This page records a search for the biaxial strain in the (0001) plane at which the mean nearest-neighbour distance of ZnSe (wurtzite) comes to 2.4917 Å, with a tolerance of 0.0006 Å. All runs use PBE in VASP. Any answer must be taken from the settings that can actually be run, which are -1, 0, +1 and +2 %.

The search begins with a run at 0 %, giving 2.4835 Å. The current value is too low. It is known that stretching a crystal usually moves its atoms apart, so +1 % is the sensible next step. The run at +1 % gives 2.4918 Å. That is within the tolerance, and the search is complete.